The task is to pick, from 12 crystals of two elements, a crystal whose minimum optical phonon frequency is 330 cm⁻¹, give or take 20 cm⁻¹. Each candidate is calculated in turn with r2SCAN+D3(BJ), using VASP. The table below lists the volume per atom of each candidate, known from earlier calculations.

```
candidate  structure  volume per atom (Å³)
InSe        P6_3/mmc                 29.68
CuS2            R-3m                 15.97
SiTe2      CdI2 type                 27.77
PtTe2      CdI2 type                 24.75
ZrS2            R-3m                 23.23
PtO2       CdI2 type                 11.50
HgBr          I4/mmm                 30.39
SnSb7            R3m                 30.21
CuN2        fluorite                  8.86
HgBr2         Cmc2_1                 32.23
GeO2       CdI2 type                 10.84
SiI3            C2/m                 42.06
```

Let us use what is already known about crystals of two elements. For these crystals, earlier results show that a larger volume per atom mostly comes with a lower minimum optical phonon frequency, and this helps us decide which candidate to try. We start with SnSb7, whose minimum optical phonon frequency comes out as 45 cm⁻¹. Too low. So the next pick has a smaller volume per atom. CuS2, with 15.97 Å³, gives 117 cm⁻¹. Too low, so next comes CuN2 with a smaller volume per atom of 8.86 Å³, giving 342 cm⁻¹. That is within the tolerance, which means we have found the crystal we wanted.